### Search among crystals that contain ruthenium for a wanted density of states near the Fermi level

Calculations with rVV10 in VASP 6.6.1 were run one candidate at a time to find which of 9 crystals that contain ruthenium had a density of states near the Fermi level of 0.38 states/eV per atom, within 0.04 states/eV per atom.

The table below gives the volume per atom for each candidate, taken from calculations made earlier.

\begin{tabular}{lr}
\hline
candidate & volume per atom (Å³) \\
\hline
NbRu (CsCl type) & 16.347 \\
Al4Ni3Ru (P4/mmm) & 12.633 \\
BaCaRuBO6 (F-43m) & 10.985 \\
RuPBr (P-6m2) & 22.061 \\
NbRu3 (Cu3Au type) & 15.145 \\
BaCaAlRuO6 (F-43m) & 12.046 \\
NbRuS4 (P-6m2) & 19.098 \\
RuSi2 (fluorite) & 15.695 \\
Ni2RuSi6 (P-3m1) & 14.308 \\
\hline
\end{tabular}

For crystals that contain ruthenium, earlier results had shown that the volume per atom and the density of states near the Fermi level mostly rose together, with a larger volume per atom giving a higher density of states near the Fermi level. We relied on this when choosing.

The search began with NbRuS4. Its density of states near the Fermi level was calculated as 0.80 states/eV per atom. That was too high, so a crystal with a smaller volume per atom came next: NbRu, whose volume per atom was 16.347 Å³. It gave 1.66 states/eV per atom. Against expectation from the rule of thumb, the value for NbRu moved away from the target, so other factors besides volume per atom played a part. The search was continued. With the result too high, we chose BaCaRuBO6, whose volume per atom of 10.985 Å³ was smaller. Its calculation gave 0.35 states/eV per atom. With this result close enough to 0.38 states/eV per atom, the search among the crystals was complete.